Which biaxial strain in the (001) plane gives NaBr (rock salt) a minimum direct gap of 3.86 eV, within 0.01 eV? Runs with PBEsol in Quantum ESPRESSO settle it. The available settings are 0, +1.5, +3 and +4.5 %, and no others can be run.

Starting at 0 % gives 4.05 eV. Starting at the extreme setting left a value that is too high. Every remaining setting lies on one side. The next run uses +1.5 % and gives 3.98 eV. A straight line through the last two runs reaches the target at about +4.1 %. The nearest available setting is +4.5 %, which gives 3.85 eV. Close enough to the target. Search finished after three runs.